Adjustment of strain along [111] under uniaxial stress to reach a set volume per atom for ZnIn2S4 (spinel)

This search determined the strain along [111] under uniaxial stress at which the volume per atom of ZnIn2S4 (spinel) equalled 20.578 Å³ within 0.020 Å³, using LDA in VASP. At no setting other than -1.6, -0.8, 0, +0.8 and +1.6 % was a run possible.

The search began at +0.8 %, where the calculation gave 20.716 Å³. 0 % was tried next and gave 20.640 Å³. It had been chosen because the value was too high and because stretching a crystal usually gives it more volume. From the last two runs, a linear estimate placed the target at roughly −0.65 %. The nearest setting available was −0.8 %, which gave 20.565 Å³. This was within the tolerance, and the search ended.